For SrBi2O6 (P-31m), find the pressure at which the lattice parameter c comes to 4.93 Å within 0.03 Å. Each run is a calculation with PBEsol in the unnamed code. Runs can be done only at 0, 3, 6, 9 and 12 GPa.

The first run, at 0 GPa, gives 5.34 Å. So far the result is too high, and pressure usually shortens the lattice parameters. This points to 6 GPa as the next setting. It gives 5.06 Å. By a linear estimate from the last two runs, the target lies near 8.8 GPa. The closest setting available, 9 GPa, gives 4.94 Å. Here the result meets the target of 4.93 Å within the tolerance, and the search is finished.

All runs described above are listed below in the order in which they were made.

```
pressure (GPa),c (Å)
0,5.34
6,5.06
9,4.94
```